Which of 13 crystals of space group I4/mmm has a mean nearest-neighbour distance of 3.0559 Å, within 0.0400 Å? We calculate the mean nearest-neighbour distance with PET-OMat-S in UPET 0.3.1, one candidate at a time. The table below gives the mean atomic mass of all candidates. These values are known beforehand.

| candidate | mean atomic mass (u) |
|---|---|
| CeCo2Ge2 | 80.65 |
| CrCd2O4 | 48.69 |
| BaO2 | 56.44 |
| CuPt2 | 151.24 |
| Zr4HfTi2WN8 | 58.44 |
| InAu3 | 176.43 |
| Zn4PbS5 | 62.90 |
| Zr7HfN8 | 58.07 |
| ScAl8Co4 | 38.20 |
| Zn3Bi | 101.28 |
| Fe4Co | 56.46 |
| Hf2Au | 184.65 |
| Cs5Sr2Bi3 | 146.67 |

Among crystals of space group I4/mmm, earlier results link mean atomic mass and mean nearest-neighbour distance: those with a higher mean atomic mass mostly have a larger mean nearest-neighbour distance. This helps us pick. We start with CeCo2Ge2. The result is 2.5095 Å. Too low. We move to a higher mean atomic mass and pick Cs5Sr2Bi3, whose mean atomic mass is 146.67 u. This gives 3.8365 Å. From a straight line through the two most recent points, a mean atomic mass of about 107.83 u is expected to meet the target. Among those left, Zn3Bi (101.28 u) is nearest, and its result is 3.0693 Å. That matches the target. The search stops here.